Using LDA in SIESTA 5.4.2, we calculate the formation energy of 10 crystals of space group I4_1/a that contain oxygen one by one until a value of -0.897 eV/atom, within 0.100 eV/atom, is found. Values of mean nearest-neighbour distance for all candidates, known from earlier calculations, are collected in the table below.

\begin{tabular}{lr}
\hline
candidate & mean nearest-neighbour distance (Å) \\
\hline
NiCu2O4 & 1.8434 \\
TiNbO4 & 1.9012 \\
CaMoO4 & 1.8809 \\
SrMoO4 & 1.9033 \\
CdCu2O4 & 1.8993 \\
ZrHfO4 & 2.0512 \\
SrWO4 & 1.9121 \\
MoPbO4 & 1.9104 \\
Cu2PtO4 & 1.8755 \\
Cu2PdO4 & 1.8689 \\
\hline
\end{tabular}

Earlier results for crystals of space group I4_1/a that contain oxygen link a larger mean nearest-neighbour distance to a lower formation energy in most cases, and the candidates are chosen accordingly.

The first candidate is CaMoO4, with a calculated formation energy of -3.036 eV/atom. Since the result falls short of the target, the next candidate has a smaller mean nearest-neighbour distance. This is NiCu2O4 (1.8434 Å), which gives -0.903 eV/atom. The search is thus complete after two runs, with this crystal as the result.